The task is to locate the pressure for which the minimum direct gap of AlGaO3 (Cm) equals 3.675 eV, with a tolerance of 0.010 eV. All runs use PBE+D3(BJ) in GPAW. The calculations start from structures previously relaxed with PBEsol. Calculations are available only at 0, 1.5, 3 and 6 GPa, so the question can be answered only for these settings.

Starting at 0 GPa, the calculation returns 3.417 eV.

Because the opening run at the extreme end of the range already produced a value below the target, the search could move in one direction only. At 1.5 GPa the result was 3.485 eV.

From a straight line through the latest two points, the target is expected at about 5.7 GPa. The next run therefore uses 6 GPa, the closest available setting, and yields 3.681 eV.

This lies within the tolerance, and the search ends.